Density of states near the Fermi level of WSi2 (I4/mmm) as a function of thickness of a film with (100) faces

At which thickness of a film with (100) faces does the density of states near the Fermi level of WSi2 (I4/mmm) come to 0.843 states/eV per atom, within 0.020 states/eV per atom? Calculations with PBE in VASP give the answer. Keep in mind that runs exist for 4.8, 6.5, 8.1 and 9.7 Å only.

The first run, at 6.5 Å, gives 0.725 states/eV per atom.

The result is below the target. A single run does not tell us the direction, so a second one follows at 4.8 Å, giving 0.846 states/eV per atom.

This is within the tolerance, so the search stops here.